Exercise: screening crystals that contain indium for a chosen isotopically pure lattice thermal conductivity at 300 K

In this exercise I search 10 crystals that contain indium for an isotopically pure lattice thermal conductivity at 300 K of 11.81 W/(m K), within 1.00 W/(m K), calculating one candidate at a time with PBEsol in the unnamed plane-wave code. Earlier calculations give the Debye temperature for each candidate, as listed here.

| candidate | structure | elastic Debye temperature (K) |
|---|---|---|
| In3AsP2 | P-4m2 | 273 |
| AlGaIn4N6 | P3m1 | 436 |
| In2SbAs | P3m1 | 208 |
| In7As6P | R3m | 243 |
| AlGa2In2Sb5 | I-4m2 | 229 |
| Ga4In3Sb7 | R3m | 219 |
| In2AsP | I-42d | 263 |
| MgGaInO4 | Imma | 510 |
| AlGa3InSb5 | R3m | 239 |
| Ga2In2Bi3As | Pmm2 | 168 |

In earlier results for crystals that contain indium, the Debye temperature and the isotopically pure lattice thermal conductivity at 300 K mostly rise together: a higher Debye temperature usually means a higher isotopically pure lattice thermal conductivity at 300 K. I let this guide the search. My first calculation is for Ga2In2Bi3As, which gives 2.71 W/(m K). I need a higher value, so I go to a crystal with a higher Debye temperature. For AlGa2In2Sb5, with 229 K, I get 10.93 W/(m K). With this result I have found the crystal I was looking for.